This search looks for a crystal with a formation energy of -0.209 eV/atom, within 0.050 eV/atom, among 10 crystals of space group F-43m that contain germanium. The formation energy is calculated with PBEsol in VASP, one candidate at a time.

The table below gives the known mean nearest-neighbour distance of each candidate. The values are taken from earlier calculations.

```
candidate  mean nearest-neighbour distance (Å)
HfSi4GeN8                                1.897
MnFeCoGe                                 2.437
ZrSi4GeN8                                1.899
Si5GeN8                                  1.835
Li2AuGe                                  2.661
Ca2LiGe                                  3.112
ZnAg2Ge                                  2.787
SiGeO4                                   1.628
TiSi4GeN8                                1.887
SiGe6O8                                  1.831
```

Earlier results cover crystals of space group F-43m that contain germanium. They show that a larger mean nearest-neighbour distance mostly comes with a higher formation energy. The workflow uses this to pick candidates.

The first candidate is ZnAg2Ge. Its formation energy comes out as 0.146 eV/atom. The value is too high. MnFeCoGe is calculated next, because its mean nearest-neighbour distance of 2.437 Å is smaller. The result is -0.226 eV/atom. Its result matches the target of -0.209 eV/atom within the tolerance. This crystal is the one sought.